At which pressure does the lattice parameter a of H4SeCN2 (Pmc2_1) reach 8.464 Å, within 0.020 Å? Calculations with rVV10 in the unnamed plane-wave code answer this. Calculations are available only at the following settings: 0, 1, 2 and 3 GPa.

A first calculation at 0 GPa yields 8.783 Å. It helps here to recall that pressure usually shortens the lattice parameters. The value obtained so far is too high, so the next run uses 1 GPa, on the side this indicates, and yields 8.598 Å. A linear estimate from the last two runs places the target near 1.7 GPa. We take the nearest available setting, 2 GPa, and obtain 8.450 Å. The result meets the target of 8.464 Å within the tolerance, which ends the search after three runs.